This search covers 11 crystals of space group R-3m. The target is a density of 7.435 g/cm³, within 0.200 g/cm³, and each candidate gets its own optB88-vdW run in CP2K 2026.2. Each candidate's mean atomic mass is given here:

```
candidate  mean atomic mass (u)
NaHF2                     15.50
CsYS2                     71.48
YCuO2                     46.11
Sr2N                      63.08
CuScO2                    35.12
SiC                       20.05
Pb2TeSe                  155.24
Bi4Te5Se                 155.29
Sc2TeSe                   74.12
CoAgO2                    49.70
Sc3AlN4                   27.23
```

We use a trend from earlier results for crystals of space group R-3m: where the mean atomic mass is higher, the density is mostly higher.

1. The search begins with CuScO2. The result is 4.501 g/cm³.
2. Too low. Next is Sc2TeSe, whose mean atomic mass is higher, at 74.12 u. The result is 5.335 g/cm³.
3. That falls short. A higher mean atomic mass should help, so we take Pb2TeSe with 155.24 u. It yields 7.647 g/cm³.

The search ends without a match. The results so far and the search rule point to a mean atomic mass between 74.12 u and 155.24 u. No untried candidate lies in that range. The closest result was for Pb2TeSe, at 7.647 g/cm³.